The task is to pick out, among 12 crystals that contain lead, one with a volume per atom of 16.010 Å³, within 1.000 Å³. Each candidate is calculated in turn with SevenNet-0 in SevenNet. For every candidate, the mean atomic mass is known in advance and given in the following table.

| candidate | structure | mean atomic mass (u) |
|---|---|---|
| TaNbPb2O6 | P4/mmm | 78.4 |
| SnPbSO2 | I4mm | 78.0 |
| RuPbO3 | I4/mcm | 71.3 |
| LaTaPb2O6 | Amm2 | 83.0 |
| BaSrPbF6 | P3m1 | 60.7 |
| Cs3SnPb2I9 | P-3m1 | 138.3 |
| AgPbOF | P4/nmm | 87.5 |
| Li4AuPd3Pb4 | C222 | 114.4 |
| Cs2CdPbBr6 | P4/mmm | 106.5 |
| CaNb2PbO6 | P4/mmm | 52.9 |
| TiNbPb2O6 | Pmm2 | 65.1 |
| Al2SnPbO6 | R32 | 47.6 |

Earlier results for crystals that contain lead offer a useful guide: among them, a higher mean atomic mass mostly goes with a larger volume per atom. That pattern shapes the choice of which candidate to try.

The first candidate is RuPbO3, and its volume per atom comes out at 12.749 Å³.

Since the value is below the target, the search moves to a crystal with a higher mean atomic mass, namely TaNbPb2O6 (78.4 u), which gives 13.772 Å³.

On a linear estimate from the last two results, the target lies at a mean atomic mass near 93.9 u. AgPbOF, with 87.5 u, is the closest of the remaining crystals and gives 16.269 Å³.

The result sits close enough to the target to settle the matter, and the search ends with this crystal after three runs.